## A search over the strain along [0001] under uniaxial stress for a target minimum direct gap of AlBAsN (R3m)

The task is to find the strain along [0001] under uniaxial stress that brings the minimum direct gap of AlBAsN (R3m) to 1.163 eV, within 0.010 eV. Each run is a calculation with SCAN in VASP. Calculations are available only at the following settings: -3, -2, -1 and 0 %.

A first calculation at 0 % yields 1.077 eV. The value from the first run is too low. That run used the outermost setting, so nothing lies further in that direction. We therefore turn to -1 %, and obtain 1.168 eV.

This is within the tolerance. No further run is needed. If we interpolate between the runs, exactly 1.163 eV corresponds to about -0.95 %.